### Target band gap among crystals that contain tantalum

Which of 10 crystals that contain tantalum has a band gap of 2.43 eV within 0.10 eV is determined by PBEsol calculations in Quantum ESPRESSO 7.5, one candidate at a time.

From earlier calculations, the candidates have the following formation energies.

| candidate | formation energy (eV/atom) |
|---|---|
| TaWCN (P-6m2) | −0.6438 |
| TaSn2BiO6 (R-3) | −1.7603 |
| Li4TaNb3O12 (R3) | −2.6807 |
| ZrTiTa2Si4 (Pmm2) | −0.4558 |
| TaVIn2O8 (Amm2) | −2.1770 |
| Li2TaNbO6 (C2/m) | −2.6619 |
| TaCo2Ag (P4/mmm) | 0.0739 |
| Na2TaNbO6 (Fm-3m) | −2.6244 |
| Ta4NbVN6 (P3) | −1.3269 |
| Sr2LaTaO6 (Pmm2) | −3.0223 |

Among crystals that contain tantalum, a higher formation energy has mostly gone with a smaller band gap in earlier results. The search uses this as a guide. We start with Ta4NbVN6, which gives 0.00 eV. This is too low, so a crystal with a lower formation energy is next: Sr2LaTaO6, at −3.0223 eV/atom. It gives 2.39 eV. This crystal satisfies the target within tolerance and is the one sought.